We look for a crystal with an ionisation energy of 4.13 eV within 0.20 eV among 9 films with (100) faces. Each candidate gets its own rSCAN calculation in VASP. A relaxation with r2SCAN provides the crystal structures used here.

We start from the band gap of the candidates, which earlier calculations provide and the following table shows.

```
candidate,crystal structure,film,band gap (eV)
GeO2(100),rutile,11.1 Å,2.76
ZrSO(100),P4/nmm,7.2 Å,2.18
BSbO4(100),I-4,7.2 Å,3.30
SrAgSF(100),P4/nmm,8.1 Å,1.25
Sc5InN6(100),C2/m,6.8 Å,1.19
HfSnO4(100),Cmmm,6.7 Å,2.24
Pb4Te3S(100),C2/m,21.8 Å,1.04
Zn3TeSeS(100),Imm2,8.1 Å,1.98
Al2Ga3Sb4As(100),Imm2,8.6 Å,0.73
```

Among films with (100) faces, a larger band gap mostly goes with a higher ionisation energy, according to earlier results. This guides our choice of candidates.

A first calculation for ZrSO(100) yields 6.19 eV. That is too high, so we take a crystal with a smaller band gap: Sc5InN6(100), with 1.19 eV. It gives 3.95 eV. The result satisfies the target 4.13 eV, so the search ends here. It takes two runs.